Band gap of crystals of 5 elements: search for a target value

The task is to find which of 9 crystals of 5 elements has a band gap of 3.709 eV, within 0.100 eV. The band gap is calculated for one candidate at a time with LDA in GPAW 26.7.0. The crystal structures had been relaxed with PBEsol before these calculations. The mean atomic mass of each candidate is already known and is listed below.

| candidate | structure | mean atomic mass (u) |
|---|---|---|
| Zn2Co2Ru2SiGe | P-4m2 | 68.94 |
| SiGeSn2Se4S4 | C2 | 65.19 |
| ZnCdGeSnO6 | R3 | 46.51 |
| CdCu2SnTe2S2 | Fmm2 | 84.69 |
| SrHfTiPbO6 | Pmmm | 61.72 |
| AlGaIn2Te2Se2 | C2 | 92.44 |
| BaSrHfTiO6 | I-4 | 54.73 |
| KLiTaNbO6 | C2 | 41.59 |
| ZrHfTiPdSi4 | Pm | 67.04 |

For crystals of 5 elements, earlier results indicate that a higher mean atomic mass mostly goes with a smaller band gap. The next candidate is chosen on this basis.

CdCu2SnTe2S2 is calculated first and gives 0.000 eV. Too low. Moving to a lower mean atomic mass, the next run is KLiTaNbO6 (mean atomic mass 41.59 u), with a result of 3.769 eV. This meets the target of 3.709 eV, so the search ends with this crystal after two runs.